Which pressure gives MgZn2O3 (P-3m1) a minimum direct gap of 2.609 eV, within 0.020 eV? Each run is an r2SCAN calculation in the unnamed code. All geometries come from a prior relaxation with PBE. Only the settings 0, 3, 6, 9 and 12 GPa are open for runs.

Initial setting 0 GPa gives 2.370 eV. First run at an extreme setting: the value is too low. All remaining settings lie on one side of it. Next is 6 GPa, with a result of 2.568 eV. Not far enough yet. 12 GPa, further on, yields 2.747 eV. Bracketed by 6 GPa and 12 GPa. Next run at 9 GPa, between them, gives 2.659 eV. The target of 2.609 eV falls between the results of two adjacent settings, 6 GPa and 9 GPa. Both miss the tolerance, so the search stops without a match. The best available is 6 GPa at 2.568 eV. A linear estimate places the target at about 7.4 GPa.